Calculations with r2SCAN in VASP are used to establish the biaxial strain in the (010) plane that gives Pt3IrSi4 (Pm) a density of 12.43 g/cm³, to within 0.03 g/cm³. Runs are limited to the following settings: -2.4, -1.2, 0, +1.2 and +2.4 %.

Starting at +1.2 %, the calculation yields 12.32 g/cm³.

So far the value is too low. It is known that stretching a crystal usually lowers its density, and the search is therefore moved to 0 %, where 12.45 g/cm³ results. The target of 12.43 g/cm³ is thus reached within the tolerance, and the search ends here.